At which biaxial strain in the (0001) plane does the mean nearest-neighbour distance of WSiC2 (P3m1) reach 1.9483 Å, within 0.0010 Å? I answer this with PBEsol calculations in VASP 6.6.1. The settings I can compute are limited to 0, +0.75, +1.5 and +2.25 %.

Run one, at 0 %: 1.9306 Å. Result so far: too low. It is known that stretching a crystal usually moves its atoms apart, which points to +0.75 %. That run gives 1.9371 Å.

A linear estimate from the two latest runs gives about +2.04 %. The closest setting I can use is +2.25 %. It gives 1.9508 Å. The target lies between the results at +0.75 % and +2.25 %, so I run +1.5 %, between them. It gives 1.9439 Å. I stop here without a hit. The target, 1.9483 Å, falls between the results for the adjacent settings +1.5 % and +2.25 %, and neither result is close enough. I record +2.25 % as the closest, with 1.9508 Å, and a linear estimate of about +1.98 % for the point where 1.9483 Å would be reached.